# Screening films with (100) faces by ionisation energy

Which of 11 films with (100) faces has an ionisation energy of 6.7 eV, within 0.1 eV? The ionisation energy is calculated with PBEsol in VASP, one candidate at a time. Earlier calculations provide these mean nearest-neighbour distances for the candidates:

| candidate | crystal structure | film | mean nearest-neighbour distance (Å) |
|---|---|---|---|
| LiNiO2(100) | C2/m | 4.7 Å | 1.831 |
| Al2GaP3(100) | Imm2 | 5.8 Å | 2.339 |
| TiGeO4(100) | I-4m2 | 7.4 Å | 1.827 |
| Ga2InAs2P(100) | I-4m2 | 8.1 Å | 2.431 |
| AgAuTe(100) | Cmcm | 6.6 Å | 2.667 |
| BaCdSbF(100) | P4/nmm | 9.1 Å | 2.682 |
| GaIn2P3(100) | Imm2 | 8.1 Å | 2.405 |
| NaZnP(100) | P4/nmm | 12.0 Å | 2.585 |
| GaInSb2(100) | Pmn2_1 | 6.7 Å | 2.687 |
| MgZnHg3Te5(100) | Imm2 | 9.1 Å | 2.718 |
| YScInN3(100) | C2/m | 9.8 Å | 2.150 |

Earlier results for films with (100) faces show that a larger mean nearest-neighbour distance mostly goes with a lower ionisation energy. This guides the choice.

1. The first run, on BaCdSbF(100), yields 3.2 eV.
2. The value falls short of the target, which points to a smaller mean nearest-neighbour distance. TiGeO4(100), with 1.827 Å, gives 7.4 eV.
3. Above the target. Next is YScInN3(100), whose mean nearest-neighbour distance is larger at 2.150 Å, giving 3.3 eV.
4. Drawing a straight line through the two latest points gives a mean nearest-neighbour distance near 1.882 Å, so LiNiO2(100) (1.831 Å) is next. It gives 6.7 eV.

This is the crystal the search was looking for.